For TiGeO4 (F-43m), the pressure is varied until the minimum direct gap equals 6.55 eV within 0.02 eV. Each run uses B3PW91 in PySCF. All calculations start from structures relaxed earlier with r2SCAN. Runs are possible only at the following settings: 0, 1.5, 3, 4.5 and 6 GPa.

The first run, at 0 GPa, gives 6.42 eV.

The first run used the outermost setting and gave a value that is too low. Only settings on one side remain, so the next run uses 3 GPa. It gives 6.66 eV.

A straight line through the last two runs reaches the target at about 1.6 GPa. The nearest available setting is 1.5 GPa, which gives 6.54 eV.

The value is within the tolerance. The search ends.

The following table records each run in the sequence in which it was performed.

<table>
<tr><th>pressure (GPa)</th><th>minimum direct gap (eV)</th></tr>
<tr><td>0</td><td>6.42</td></tr>
<tr><td>3</td><td>6.66</td></tr>
<tr><td>1.5</td><td>6.54</td></tr>
</table>